This section asks which of 12 crystals that contain indium reaches a minimum direct gap of 3.060 eV, to within 0.100 eV. Candidates are calculated one by one with PBE0@PBE in GPAW 26.7.0. The structures were not relaxed at the level used here. They were relaxed beforehand with PBE. The table below gives the known mean atomic mass for every candidate.

```
candidate    structure  mean atomic mass (u)
InP               R-3m                    73
AlGaInAs3         Imm2                    73
In2Ge2O7          C2/m                    44
Ga2InN3             Cm                    49
Sr2TaInN4         C2/m                    66
AlGa2InAs4          Cm                    73
In2O3             R-3c                    56
BaLaInO4          I4mm                    65
Sr2NbInN4         C2/m                    55
Y2GaInO6         P-6m2                    46
Li4GaIn3Se8        R3m                    67
AlIn3O6             R3                    47
```

The choice of candidates rests on earlier results for crystals that contain indium. In these, the minimum direct gap is mostly smaller where the mean atomic mass is higher.

The first candidate, AlGa2InAs4, gives 1.411 eV. Since the result is too low, In2O3 is chosen next for its lower mean atomic mass of 56 u. It yields 3.114 eV. After two runs, In2O3 is found to meet the target, with 3.114 eV.